Matching a target band gap within a set of crystals that contain antimony

For 12 crystals that contain antimony, the band gap is computed candidate by candidate with revTPSS in VASP until one reaches 0.46 eV within 0.03 eV. Structural relaxation was performed with PBE before the property calculations. The following table lists the known mean atomic mass of each candidate.

```
candidate             mean atomic mass (u)
Ga3In2Sb2As3 (Cm)                       91
Al4Sb3P (Amm2)                          63
VFeSb (half-Heusler)                    76
PtSb (NiAs type)                       158
Al7Sb3As4 (R3m)                         61
NbSbO4 (Pnna)                           46
CdPdPtSb (P3m1)                        134
Mg4AuBi2Sb3 (Pm)                       108
NaSc3HgSbAs3 (R3m)                      78
AlGa2Sb3 (Imm2)                         89
BaAu4Sb2 (R-3m)                        167
Al4SbAs2P (R3m)                         51
```

Previous results for crystals that contain antimony establish a tendency for the band gap to be smaller where the mean atomic mass is higher. The search makes use of this. Initial candidate: PtSb, with 0.00 eV. The result is too low. Next is a crystal with a lower mean atomic mass: CdPdPtSb, with 134 u. It gives 0.00 eV. The last value lies below the target. Moving to a lower mean atomic mass, Ga3In2Sb2As3 (91 u) is calculated, and 0.00 eV is obtained. The value falls short of the target. Al4Sb3P, whose mean atomic mass is lower at 63 u, is calculated next. It gives 0.47 eV. This crystal is therefore identified as the one sought, and no further candidates are examined.